## Looking for the pressure that gives Ga3As2P (P3m1) the wanted volume per atom

We want the volume per atom of Ga3As2P (P3m1) at 21.494 Å³, within 0.080 Å³, and need the pressure that gets us there. Method: PBE, program: VASP. The available settings are limited to 0, 2, 4 and 6 GPa, and the answer must be sought among these.

We started at 0 GPa and got 22.729 Å³. With the value too high and knowing that pressure lowers the volume per atom, we step over to 4 GPa. That run gives 21.541 Å³. That is within the tolerance, so the search stops here after two runs.